Band gap of Ga2O3 (Ia-3) as a function of pressure

Calculations with mBJ in VASP were used to find the pressure that brings the band gap of Ga2O3 (Ia-3) to 5.09 eV within 0.04 eV. The structures used in these calculations had previously been relaxed with PBE. Within this data set, the setting takes the values 0, 5, 10 and 20 GPa only.

At 0 GPa, the first calculation yields 4.30 eV.

An end setting was used first and its value is too low. Only one side is left to search, and 5 GPa comes next, with 4.52 eV.

Drawing a straight line through the last two points places the target at about 18.0 GPa. The run at 20 GPa, the nearest available setting, gives 5.10 eV.

This meets the target within the tolerance, so the search terminates.